**The biaxial strain in the (111) plane at which PbS (rock salt) reaches a target mean nearest-neighbour distance**

We ask at which biaxial strain in the (111) plane the mean nearest-neighbour distance of PbS (rock salt) reaches 2.9773 Å within 0.0020 Å, and answer this with r2SCAN calculations in the unnamed code. We compute this quantity only at -2, -1, 0, +1 and +2 %.

The first run, at 0 %, gives 2.9872 Å. With the current value too high, we turn to −1 %, because stretching a crystal usually moves its atoms apart. This run yields 2.9777 Å. This run satisfies the tolerance and completes the search.